Target: a density of 16.45 g/cm³ for Ta (bcc), within 0.04 g/cm³. I vary the pressure and calculate with r2SCAN, using the unnamed plane-wave code. The available settings are -2, -1, 0, 1.8, 4.2, 9, 18, 30 and 45 GPa, and nothing in between.

The first run, at 0 GPa, gives 16.65 g/cm³.

The value so far is too high. Since pressure raises the density, I moved to -1 GPa, which gave 16.57 g/cm³.

A linear estimate gives about -2.5 GPa. I take -2 GPa, the nearest setting, and get 16.48 g/cm³.

This result is within the tolerance, so no further runs are needed.